The task is to find, among 12 crystals that contain palladium, one with a volume per atom of 23.917 Å³, within 0.400 Å³. Candidates are calculated one by one with optB88-vdW in SIESTA.

The mean atomic mass is known for all of them. It is listed below.

| candidate | structure | mean atomic mass (u) |
|---|---|---|
| NiPd3Si3Ge | Pm | 66.9 |
| In2Pd | I4/mmm | 112.0 |
| PdPtTe2 | R3m | 139.2 |
| TiPd | CsCl type | 77.1 |
| LiAl2Pd | Heusler | 41.8 |
| Mn2FePd | P4/mmm | 68.0 |
| NiPdPt2Ge4 | P2_1 | 105.7 |
| PdTe2 | CdI2 type | 120.5 |
| CoNiPd2Si4 | P4mm | 55.4 |
| MnPd | CsCl type | 80.7 |
| PdPtSe2 | R3m | 114.9 |
| PdPtS2 | R3m | 91.4 |

Earlier results for crystals that contain palladium show a trend. Those with a higher mean atomic mass mostly have a larger volume per atom. This guides the choice.

First candidate: Mn2FePd, giving 13.093 Å³. The value falls short. The choice moves to a higher mean atomic mass: PdPtTe2, at 139.2 u. It gives 24.187 Å³. This is the crystal that was sought.